Selecting from mercury-doped crystals by change in volume per atom

We now ask which of 12 mercury-doped crystals has a change in volume per atom of 2.02 %, within 0.20 %, calculating the change in volume per atom for one candidate at a time with SevenNet-0 in SevenNet 0.13.0.

The following table summarises the distance to the site's neighbours for all candidates, as obtained in earlier calculations.

| candidate | crystal structure | defect | mean distance to neighbours (Å) |
|---|---|---|---|
| GaIn2As2P | P3m1 | Hg-doped, cell of 24 atoms | 2.636 |
| Cd4TeSe2S | P3m1 | Hg-doped, cell of 32 atoms | 2.690 |
| Al3Ga | Cmmm | Hg-doped, cell of 32 atoms | 2.973 |
| BP | wurtzite | Hg-doped, cell of 72 atoms | 2.424 |
| Al4C3 | R-3m | Hg-doped, cell of 28 atoms | 2.303 |
| AlCuO2 | P6_3/mmc | Hg-doped, −1% biaxial strain in the (0001) plane, cell of 32 atoms | 2.137 |
| PbTe | rock salt | Hg-doped, cell of 32 atoms | 3.253 |
| ScGaInN3 | P3m1 | Hg-doped, cell of 24 atoms | 2.306 |
| Cd2Si2As3P | C2 | Hg-doped, cell of 32 atoms | 2.672 |
| AlAgSnTe4 | I-4 | Hg-doped, cell of 35 atoms | 2.872 |
| GaAlP2 | P-4m2 | Hg-doped, cell of 32 atoms | 2.543 |
| Sc2AlGaIn2N6 | Pmm2 | Hg-doped, cell of 24 atoms | 2.401 |

Since earlier results for mercury-doped crystals mostly pair a larger distance to the site's neighbours with a smaller change in volume per atom, we can use the distance to the site's neighbours to steer the search among these candidates.

1. The search opens with Hg-doped Cd4TeSe2S, whose calculated change in volume per atom is 0.23 %.
2. As the last result is too low, we pick Hg-doped Al4C3, whose distance to the site's neighbours of 2.303 Å is smaller, and find 3.74 %.
3. If we draw a straight line through the last two results, the target falls at a distance to the site's neighbours of roughly 2.493 Å. The closest remaining candidate is Hg-doped GaAlP2, at 2.543 Å, which yields 1.39 %.
4. The straight line through the two most recent results reaches the target at a distance to the site's neighbours of about 2.479 Å. Choosing the nearest remaining crystal, Hg-doped BP with 2.424 Å, we find 2.02 %.

With this result inside the tolerance, we have found the crystal we were looking for.